This memo tracks a search: for Y2AlNiO6 (R-3), what biaxial strain in the (0001) plane brings the density to 5.93 g/cm³ within 0.01 g/cm³? Each run uses PBEsol in VASP. Keep in mind that the calculations can only be done at -2, -1, 0, +1 and +2 %.

Our first run is at -2 %. It comes out at 6.00 g/cm³.

So far the result is too high. We know that stretching a crystal usually lowers its density, so that points to 0 % as the next setting. It gives 5.86 g/cm³.

The straight line through the two most recent runs hits the target around -1.0 %. At -1 %, the nearest available setting, we get 5.93 g/cm³.

Good enough: it is inside the tolerance band around 5.93 g/cm³, so no further runs are needed.

To keep things easy to follow, all runs so far are collected below in the order they were done.

| strain (%) | density (g/cm³) |
|---|---|
| -2 | 6.00 |
| 0 | 5.86 |
| -1 | 5.93 |